Here the goal is a band gap of 2.503 eV for B4PN3 (R-3m), to within 0.030 eV, by adjusting the number of layers. I did the calculations with PBE+D3(BJ) in GPAW 26.7.0. Keep in mind that I can only compute at 1, 2, 3 and 5 layers.

I started at 3 layers and got 2.609 eV.
That is too high, and one run doesn't tell me which way to go, so I made a second run at 2 layers. It gives 2.797 eV.
That moves the value the wrong way, so I went to 5 layers instead. The result is 2.504 eV.
That falls inside the tolerance, and the search took three runs in total.